Al5GaAs3P3 (P3m1): vary pressure until the mean nearest-neighbour distance is 2.397 Å (tolerance 0.002 Å). Calculated with CHGNet 0.3.0 using the chgnet package. Runs are available only at 0, 1, 2 and 4 GPa.

Run 1, at 0 GPa: 2.407 Å.

Because pressure usually brings the atoms closer together, a value that is too high calls for a step toward 1 GPa. Run at 1 GPa: 2.397 Å. This is within the tolerance around the target of 2.397 Å, so the search ends here after two runs.